Using PBEsol in Quantum ESPRESSO 7.5, I searched for the thickness of a film with (001) faces at which the calculated electron affinity of ScGaN2 (Fd-3m) equals 3.001 eV to within 0.020 eV. Calculations can be carried out only at the following settings: 4.4, 6.5, 8.7 and 10.9 Å.

I began at 6.5 Å and obtained 2.838 eV. The result is too low, but one point cannot show the direction of change, so I added a run at 8.7 Å. This gave 2.953 eV. The value moved toward the target without reaching it. I therefore continued to 10.9 Å and obtained 3.006 eV. The result agrees with the target within the tolerance, and the search was complete after three runs.

The table below lists all the runs described above in the order in which I carried them out.

| thickness (Å) | electron affinity (eV) |
|---|---|
| 6.5 | 2.838 |
| 8.7 | 2.953 |
| 10.9 | 3.006 |